# Adjusting the share of Si replaced by Sn to reach a target lattice parameter a in SiGe (zinc blende)

At which share of Si replaced by Sn does the lattice parameter a of SiGe (zinc blende) reach 6.0988 Å, within 0.0300 Å? To answer this I ran calculations with PBEsol in GPAW. Please keep in mind that the runs are restricted to 0, 25, 50, 75 and 100 %.

A first run at 0 % gave a value of 5.5571 Å. 50 % was tried next, because the first run, made at the end of the range of settings, gave a value that was too low and left candidates on one side only. It gave 5.8257 Å.

This was a step in the right direction but not a sufficient one, so I went on to 75 %. It gave 5.9656 Å. The last two runs, joined by a straight line, suggest about 99 %. At 100 %, the nearest setting available, the result was 6.1094 Å. With this result the target is met within the tolerance, after four runs.